**Finding the pressure at which ScB2 (P6/mmm) reaches a chosen mean nearest-neighbour distance**

The aim here is to find the pressure at which the mean nearest-neighbour distance of ScB2 (P6/mmm) reaches 2.0304 Å, within 0.0009 Å. This is done with calculations using PBEsol in CP2K. No settings other than 0, 1.5, 3 and 6 GPa can be used in the calculations.

The first run, at 1.5 GPa, gives 2.0354 Å. The current result is too high. From physics it is known that pressure usually brings the atoms closer together. Following this, the next run used 6 GPa and gave 2.0215 Å. From the last two runs, a straight line would reach the target near 3.1 GPa. Since the nearest available setting is 3 GPa, the next run uses it and gives 2.0306 Å. The result is within the tolerance, so the search is complete after three runs.